### Choosing from crystals that contain magnesium on the basis of band gap

The task is to find, among 13 crystals that contain magnesium, one with a band gap of 2.91 eV to within 0.10 eV. Candidates are calculated one by one with PBEsol in VASP 6.6.1.

For each candidate, the formation energy has already been calculated. The values are as follows.

```
candidate         formation energy (eV/atom)
MgCd3HgS5 (R3m)                       -0.686
CaMgO2 (Pmn2_1)                       -2.797
MgCd4Se4S (Imm2)                      -0.711
MgSc3 (Imm2)                           0.021
MgSc2NbO6 (R32)                       -2.913
Mg3Cd4Te6Se (Cm)                      -0.595
MgNb2O6 (P2_1/c)                      -2.816
Mg2AsI (R3m)                          -0.637
Ca2MgSO6 (Fm-3m)                      -2.327
Mg4ZnSnO6 (P2/m)                      -2.147
MgAg2SiS4 (P1)                        -0.647
MgIn2Sb (Cm)                          -0.066
MgAg2 (Cmcm)                          -0.188
```

Among crystals that contain magnesium, a higher formation energy has mostly gone with a smaller band gap in earlier results, and the choice is guided by this. For Mg3Cd4Te6Se, the first candidate, the band gap comes out at 1.20 eV. The result falls short of the target. The next candidate is therefore Ca2MgSO6, whose formation energy is lower at -2.327 eV/atom, and it yields 2.87 eV. That result is within the tolerance, and this crystal is therefore the one sought.